At which shear strain between [1-100] and [0001] does the mean nearest-neighbour distance of ScTi6Nb (P-6m2) reach 2.854 Å, to within 0.002 Å? Calculations with MACE-MPA-0 in MACE answer this. The choice is restricted to 0, +1.5, +3 and +4.5 %.

The search begins at 0 %, which gives 2.874 Å. Since the first run sat at the edge of the available settings and its value was too high, the remaining settings all lie on one side. Of these, +3 % is tried next and gives 2.853 Å. This is close enough, and the search ends. Between the runs, an interpolation puts exactly 2.854 Å at about +2.86 %.